### The volume per atom of ZrTiO4 (C2/m) as a function of biaxial strain in the (001) plane

Calculations with PET-MAD-S 1.6+D3(BJ) in UPET are used to find the biaxial strain in the (001) plane at which the volume per atom of ZrTiO4 (C2/m) comes to 12.708 Å³, to within 0.010 Å³. Calculations are available only at -1.5, -1, -0.5 and 0 %.

The search begins at 0 %, where the result is 12.735 Å³.

The value obtained so far is too high. Since stretching a crystal usually gives it more volume, the next setting is -0.5 %, which gives 12.676 Å³.

The results for -0.5 % and 0 %, two neighbouring settings, enclose the target of 12.708 Å³, and no setting between them is available. Neither result is within the tolerance. The closer one is 0 %, with 12.735 Å³, and a straight-line estimate reaches the target at about -0.23 %.